Exercise: finding a target surface energy among films that contain scandium

In this exercise, the surface energy of 12 films that contain scandium is calculated one candidate at a time, using PET-OMAD-S in UPET, until one comes within 0.07 J/m² of 1.30 J/m². Earlier calculations have already provided the mean nearest-neighbour distance for all the candidates, which are listed here.

```
candidate        crystal structure    film  mean nearest-neighbour distance (Å)
Sc2InN3(001)                  Immm  14.5 Å                                2.173
ScVSiGe(010)                Pmc2_1   5.1 Å                                2.473
YSc2In2N5(010)                Immm   4.7 Å                                2.221
Sc2GeTe3Se(010)               Imm2  14.5 Å                                2.715
ScGaN2(11-20)                 R-3m   4.6 Å                                2.050
MgSc2GeO6(010)              P2_1/c  10.6 Å                                1.920
Y2ScAlN4(11-20)                R3m   6.6 Å                                2.062
ScOF(010)                   P2_1/c  10.2 Å                                2.019
Sc3In2N5(100)                 C2/m   4.7 Å                                2.051
ScAuSn(110)           half-Heusler   4.5 Å                                2.680
ScZrGa2Ge2(010)               Amm2   5.8 Å                                2.749
ScAlN2(110)                 P4/mmm   6.4 Å                                2.062
```

To guide the choice, we rely on earlier results for films that contain scandium: where the mean nearest-neighbour distance is larger, the surface energy is mostly lower.

We start with ScVSiGe(010). Its surface energy is calculated to be 1.84 J/m².

Too high. A larger mean nearest-neighbour distance should help, so ScAuSn(110) is next, with a mean nearest-neighbour distance of 2.680 Å. It gives 1.31 J/m².

That is within the tolerance, so the search ends here after two runs.